For Ba2HfTiO6 (Pmm2), the density depends on biaxial strain in the (001) plane. The aim is a value of 7.12 g/cm³, within 0.01 g/cm³. The calculations are done with PBEsol in VASP. The settings at which a calculation may be performed are restricted to 0, +0.8, +1.6 and +2.4 %.

The first result is 7.27 g/cm³. It comes from the run at 0 %. So far the result was too high. It is known that stretching a crystal usually lowers its density. That pointed to +1.6 % as the next setting. The run gave 7.12 g/cm³. This is within the tolerance. The search ends here.